Which share of N replaced by C gives Zr3HfN4 (Cmmm) the wanted formation energy

This search looks for the share of N replaced by C at which the formation energy of Zr3HfN4 (Cmmm) comes to −1.73 eV/atom, within 0.04 eV/atom, using PBE in VASP. We can run calculations only at 0, 25, 50, 75 and 100 %.

At 75 %, the first calculation yields −1.19 eV/atom. To find the direction after a result above the target, we run at 100 % and obtain −0.94 eV/atom. The last two runs, joined by a straight line, point to roughly 21 %. At 25 %, the nearest available setting, the result is −1.59 eV/atom. A straight line through the two latest results meets the target near 9 %, so the next run uses 0 % and returns −1.76 eV/atom. After four runs, the setting 0 % gives −1.76 eV/atom and so meets the target.